## Lattice parameter a of GaAlN2 (P3m1) as a function of pressure

This section searches for the pressure that gives GaAlN2 (P3m1) a lattice parameter a of 3.112 Å, with a tolerance of 0.002 Å. All runs use PBEsol, as implemented in VASP 6.6.1. The available settings are limited to 0, 2.5, 5 and 7.5 GPa.

A first calculation at 5 GPa gives 3.122 Å. Given that pressure usually shortens the lattice parameters and that the present value is too high, the next run uses 7.5 GPa. Its result is 3.111 Å.

The target is reached at 7.5 GPa, where the value is 3.111 Å. In total, two runs were made. Interpolation between the runs places exactly 3.112 Å at about 7.27 GPa.